For AlH3 (R-3c), the mean nearest-neighbour distance is to be brought to 1.7008 Å, within 0.0010 Å, by varying the pressure. Calculations with PBEsol in VASP supply the values. Runs can be performed at 0, 1.5, 3, 4.5 and 6 GPa and at no other settings.

The search begins at 0 GPa, which gives 1.7242 Å. So far the result is too high. It is known that pressure usually brings the atoms closer together. The search therefore moves to 1.5 GPa, which gives 1.7177 Å.

A straight line through the last two runs reaches the target at about 5.4 GPa. The nearest available setting is 6 GPa, which gives 1.7012 Å. This is within the tolerance, and the search ends.